Exercise: choosing among crystals that contain sulfur by Young's modulus

Problem: 12 crystals that contain sulfur are candidates for a Young's modulus of 27.2 GPa, within 2.0 GPa. We calculate them one by one with MACE-MPA-0+D3(BJ) in MACE 0.3.16. Below, volume per atom for each candidate, taken from earlier calculations.

| candidate | volume per atom (Å³) |
|---|---|
| W2MoSe2S4 (Cm) | 18.472 |
| Hf3Se2S4 (Cm) | 22.343 |
| Sb4Te3S3 (C2/m) | 28.638 |
| Zn3Be2HgS6 (P3m1) | 18.568 |
| InS (P6_3/mmc) | 27.120 |
| HfSeS (P3m1) | 22.739 |
| CuSiPS (R3m) | 17.280 |
| ZnCd2Te2S (P3m1) | 29.745 |
| Ga8Te3Se3S2 (P3m1) | 25.891 |
| ZrTiSn2S8 (P2) | 21.524 |
| Bi2TeSeS (Pm) | 29.390 |
| Ga4TeSeS2 (Cm) | 24.236 |

Guide: in earlier results for crystals that contain sulfur, the Young's modulus is mostly lower where the volume per atom is larger.

Candidate 1 is W2MoSe2S4, which gives 118.0 GPa.

This is too high, so a crystal with a larger volume per atom comes next: ZnCd2Te2S, with a volume per atom of 29.745 Å³. It gives 28.1 GPa.

Its value matches 27.2 GPa within the tolerance, so this is the crystal looked for.